## A search among crystals that contain fluorine for a prescribed minimum direct gap

The aim is to identify, from 8 crystals that contain fluorine, a crystal whose minimum direct gap equals 9.305 eV with a tolerance of 0.200 eV. Candidates are calculated one after another with HSE06 in Quantum ESPRESSO. The geometries used here were obtained from earlier relaxations with PBEsol.

Each candidate is listed below together with its mean atomic mass, which is known beforehand.

| candidate | structure | mean atomic mass (u) |
|---|---|---|
| LaOF | P4/nmm | 58.0 |
| ScF3 | ReO3 type | 25.5 |
| CsCdF3 | cubic perovskite | 60.5 |
| Cs2PtF6 | Fm-3m | 63.9 |
| YF3 | R-3c | 36.5 |
| Cs2PdF6 | Fm-3m | 54.0 |
| YF3 | ReO3 type | 36.5 |
| LaSF | P4/nmm | 63.3 |

Earlier results for crystals that contain fluorine indicate that those with a higher mean atomic mass mostly have a smaller minimum direct gap, and this trend guides the choice of candidates.

We begin with LaOF, for which the minimum direct gap is 3.763 eV. The result is below the target, so ScF3, with a lower mean atomic mass of 25.5 u, is calculated next and gives 9.311 eV. Agreement with 9.305 eV is achieved within the tolerance, identifying this crystal as the one sought.